## Screening films that contain silicon for a given electron affinity

This brief looks among 11 films that contain silicon for one with an electron affinity of 3.1 eV, with a tolerance of 0.1 eV. Runs use HSE06@PBE in GPAW, one candidate at a time. The geometries come from an earlier relaxation with PBEsol.

Earlier calculations supply the following band gaps for the candidates.

| candidate | crystal structure | film | band gap (eV) |
|---|---|---|---|
| Cs2SiF6(110) | Fm-3m | 12.5 Å | 8.588 |
| SiGeO4(010) | Pc | 7.1 Å | 4.947 |
| LiSiNO(100) | Pca2_1 | 13.0 Å | 5.141 |
| HfSiO4(110) | F-43m | 8.7 Å | 2.516 |
| SiGe7(001) | C2/m | 8.0 Å, H-capped | 1.736 |
| ZrSiO4(110) | I4_1/amd | 4.7 Å | 5.941 |
| Zr5Si5Se4O16(001) | – | 13 Å, Se at the surface | 1.374 |
| BaTlSiH(11-20) | P3m1 | 6.8 Å | 0.582 |
| ZrSiC2(11-20) | R3m | 9.9 Å | 1.505 |
| Y2Si2O7(110) | C2/m | 10.7 Å | 5.938 |
| MgSiO3(100) | C2/m | 20.7 Å | 5.113 |

Within films that contain silicon, earlier results link a larger band gap to a smaller electron affinity in most cases. I let this steer the search.

Starting with HfSiO4(110), I obtain 4.6 eV. The result is above the target. Next is ZrSiO4(110), whose band gap is larger at 5.941 eV. It gives 3.1 eV. The result is close enough to 3.1 eV. I take this crystal as the answer.